Among 14 crystals that contain vanadium, the aim is one with a bulk modulus of 257 GPa, give or take 7 GPa. The bulk modulus is calculated with PET-OMat-S in UPET 0.3.1 for one candidate after another. Previous calculations supply the volume per atom for all of the candidates, collected here.

\begin{tabular}{lrr}
\hline
candidate & structure & volume per atom (Å³) \\
\hline
Hf3VO8 & Cmmm & 10.50 \\
VGaC2 & R3m & 12.26 \\
NbVCN & Pmm2 & 10.18 \\
V4WCN4 & P3m1 & 9.12 \\
VWSi & I4mm & 14.07 \\
NbV3Si4 & Pmmm & 13.76 \\
Hf2Ti2VN5 & I4mm & 10.45 \\
LiLaVAs2 & Pmmm & 19.81 \\
ZrV3N4 & Cmmm & 9.66 \\
VNCl & Cmmm & 13.76 \\
Ca2TaVO6 & P4/mmm & 12.55 \\
ZrVRuN3 & P-6 & 10.84 \\
VNi3Si8 & Cmmm & 13.81 \\
HfVO4 & P-42\_1m & 11.49 \\
\hline
\end{tabular}

For crystals that contain vanadium, earlier calculations suggest that the bulk modulus is mostly lower when the volume per atom is larger. The choice of candidates follows that trend. A calculation for HfVO4 opens the search and yields 214 GPa. Since the value is below the target, NbVCN follows, its volume per atom of 10.18 Å³ being smaller. It returns 306 GPa. By a linear estimate from the last two results, the target lies near a volume per atom of 10.88 Å³. The closest remaining candidate is ZrVRuN3, at 10.84 Å³, which yields 234 GPa. The last two points suggest, along a straight line, a volume per atom near 10.63 Å³. Among those left, Hf3VO8 is closest at 10.50 Å³, and its result is 256 GPa. This is the crystal the search was looking for, found after four runs.